**Which biaxial strain in the (001) plane yields the wanted volume per atom in In3Ru (P4_2/mnm)**

Which biaxial strain in the (001) plane gives In3Ru (P4_2/mnm) a volume per atom of 22.32 Å³? A deviation of up to 0.03 Å³ is accepted. The volume per atom is calculated with PBEsol in GPAW 26.7.0. Calculations can be done for 0, +1.2, +2.4 and +3.6 % and for no other setting.

The first setting tried is 0 %. It yields 21.91 Å³. So far the result is too low. We know that stretching a crystal usually gives it more volume. That points to +2.4 %, which gives 22.32 Å³. The target is 22.32 Å³, and this result lies within the tolerance. We stop here.